## Search over biaxial strain in the (10-10) plane for a target band gap of Ba2PCl (R-3m)

The band gap of Ba2PCl (R-3m) was to be brought to 1.122 eV, within 0.003 eV, by choice of the biaxial strain in the (10-10) plane. The runs used revTPSS in VASP 6.6.1. The structures used here came from an earlier relaxation with PBEsol. Only the settings -1.5, 0, +1.5 and +3 % were available for the runs.

A first run at +1.5 % gave 1.129 eV. The result exceeded the target, but a single run gave no direction. A second run at +3 % gave 1.141 eV. A linear estimate from the last two runs put the target at about +0.6 %. The run was made at 0 %, the nearest available, and gave 1.113 eV. The search stopped here with no setting inside the tolerance. The target, 1.122 eV, lay between the results of the adjacent settings 0 % and +1.5 %, and neither was within the tolerance. Of the two, +1.5 % was closer, with 1.129 eV. A straight line between the results met the target at about +0.8 %.